Calculations with PBEsol in VASP 6.6.1 are used to find the biaxial strain in the (001) plane that brings the mean nearest-neighbour distance of NiAg2GeO4 (Pmm2) to 2.0253 Å, within 0.0010 Å. Calculations are available only at the following settings: -2, -1, 0, +1 and +2 %.

At 0 %, the first run yields 2.0112 Å. It is known that stretching a crystal usually moves its atoms apart. As the value is too low, the search moves to +2 % and obtains 2.0256 Å. The value falls inside the tolerance around the target, 2.0253 Å, and the search ends. Exactly 2.0253 Å would follow at about +1.96 %, by interpolation between the runs.